Calculations with PBEsol in VASP 6.6.1 are carried out at several values of the biaxial strain in the (10-10) plane until the band gap of Zn2Al2O5 (P6_3/mmc) lies within 0.008 eV of 2.109 eV. Results can be obtained at -3, -2, -1 and 0 % and at no other setting.

Starting at 0 %, one obtains 2.047 eV. The search began at the end of the range. That first value was too low. So the remaining settings all lie on one side. Next comes −2 %, which gives 2.126 eV. With the target between the values for −2 % and 0 %, the next calculation is made at −1 %, yielding 2.088 eV. The target of 2.109 eV lies between the results for −2 % and −1 %, which are neighbouring settings, but neither falls within the tolerance. The closer of the two is −2 %, at 2.126 eV. A linear interpolation between them reaches the target at about −1.6 %.